The task is to find the biaxial strain in the (0001) plane that brings the minimum direct gap of Si6SnC7 (R3m) to 2.41 eV, within 0.02 eV. Each run is a calculation with SCAN in VASP. Each structure had first been relaxed with a different method, r2SCAN. Calculations are available only at the following settings: -2, -1, 0, +1 and +2 %.

At 0 %, the starting point, the value is 2.71 eV.
This is too high. One run does not show which way to go. A second run is therefore made at -2 %. It gives 2.40 eV.
This lies within the tolerance of the target, so the search ends.
If we interpolate between the runs, exactly 2.41 eV corresponds to about -1.94 %.